Searching crystals of two elements for a wanted effective hole mass

Among 12 crystals of two elements, we want one whose effective hole mass comes to 1.429 mₑ, within 0.050 mₑ. The calculations use PBE in CP2K, one candidate at a time. Before these calculations, the crystal structures had been relaxed with a different method, PBEsol.

Here is the band gap for each candidate, as found in earlier calculations:

```
candidate,band gap (eV)
SiSe2 (P6_222),0.867
ZnS (wurtzite),2.275
CaSe (rock salt),1.943
TiO2 (C2/m),2.764
ZnO (wurtzite),0.802
GaAs (wurtzite),0.423
SiS2 (P6_222),1.900
Si5Ge (Pm),0.620
CdS (P6_3mc),1.154
CeO2 (fluorite),2.005
ZnS (P6_3mc),2.203
ScN (P6_3/mmc),0.413
```

We can use a trend seen in earlier results for crystals of two elements. Those with a larger band gap mostly have a larger effective hole mass, which tells us where to look.

1. For ScN, the first one we try, the effective hole mass is 0.341 mₑ.
2. To bring the value up, we go to a crystal with a larger band gap: CdS, at 1.154 eV. This gives 0.313 mₑ.
3. The value for CdS went the wrong way, even though its band gap suggested otherwise. So the band gap is not all that counts, and we continue. Since the result is too low, the next candidate should have a larger band gap. We take CeO2 (2.005 eV) and get 1.459 mₑ.

So this is the crystal we were looking for, and the search stops here after three runs.